The question here is which of 10 crystals of two elements has a density of 9.22 g/cm³, to within 0.40 g/cm³. I calculated the density of the candidates one after another with SevenNet-l3i5, using SevenNet.

The mean atomic mass of each candidate is already known and is listed in the table below.

```
candidate  structure  mean atomic mass (u)
Ge3Sn         Pmn2_1                  84.1
CoSi2       fluorite                  38.4
CsI        CsCl type                 129.9
SnS2          P6_222                  60.9
FeW        CsCl type                 119.8
HfRe2       P6_3/mmc                 183.6
GdN        rock salt                  85.6
Ta3Si          Pm-3n                 142.7
NbRh            Pmma                  97.9
NbRu            R-3m                  97.0
```

The choice of candidates was guided by earlier results for crystals of two elements, in which a higher mean atomic mass was mostly accompanied by a higher density. I started the search with SnS2, whose density came out as 2.71 g/cm³. The value falls short of the target. I therefore chose a candidate with a higher mean atomic mass, namely FeW (119.8 u), and obtained 15.22 g/cm³. A linear estimate from the last two results places the target near a mean atomic mass of 91.6 u. The nearest remaining candidate is NbRu, with 97.0 u, which gave 9.89 g/cm³. The value exceeds the target. I therefore chose a candidate with a lower mean atomic mass, namely GdN (85.6 u), and obtained 9.16 g/cm³. With this result inside the tolerance, I identified this crystal as the one sought.